To determine which of 14 crystals of space group Cm has a band gap of 3.693 eV (tolerance 0.200 eV), successive HSE06 calculations were performed in VASP, one candidate at a time. The structures were not relaxed in this step but had already been optimised with r2SCAN.

For each candidate the mean atomic mass is already available, and the values are listed below.

```
candidate       mean atomic mass (u)
Al2Se2S                        48.79
In2AsP                         83.88
Al5Ga3As8                      58.97
AlIn4As4P                      81.69
GeSnSb2Te5                    119.21
MgZrS3                         42.34
In8AsP7                        75.64
AlGaIn2AsP3                    61.77
Mg3Sc2Al3InO12                 26.22
ScNb2AlO8                      32.15
AlIn4Sb5                      109.51
ZrHfTi2O8                      41.12
Ga3AlN4                        36.52
MgCd2HgTe2S2                   96.13
```

In previous work on crystals of space group Cm, crystals with a higher mean atomic mass were found for the most part to have a smaller band gap. This observation informed the order in which candidates were examined.

The initial candidate was AlIn4Sb5, whose band gap came out at 0.603 eV. The result lies below the target. The next candidate, Al5Ga3As8, has a lower mean atomic mass (58.97 u) and gave 1.913 eV. With the result below the target, the search moved to Mg3Sc2Al3InO12, whose mean atomic mass is lower at 26.22 u, and obtained 5.378 eV. A straight line through the last two results places the target at a mean atomic mass of about 42.15 u. Of the remaining candidates, MgZrS3 (42.34 u) comes closest, and it gave 1.275 eV. Linear estimation from the two most recent results points to a mean atomic mass of about 32.84 u. Among the remaining crystals, ScNb2AlO8, with 32.15 u, is closest and gave 4.831 eV. A linear estimate based on the two latest results puts the target near a mean atomic mass of 35.41 u. The nearest remaining candidate is Ga3AlN4, with 36.52 u, which yielded 3.695 eV. As the value lies within the tolerance, this is the crystal sought, found after six runs.